Dependence of the volume per atom of SiCO4 (C2) on the pressure

Calculations with PBE, performed in SIESTA 5.4.2, are used to find the pressure at which SiCO4 (C2) has a volume per atom of 11.13 Å³, allowing a deviation of 0.10 Å³. Calculations are available only at the settings 0, 2.5, 5 and 7.5 GPa.

The first run, at 5 GPa, gives 11.58 Å³.

At this stage the value was too high. It is known that pressure lowers the volume per atom. The search therefore turned to 7.5 GPa, and the result was 11.11 Å³.

This is close enough to the target of 11.13 Å³, and the search stops.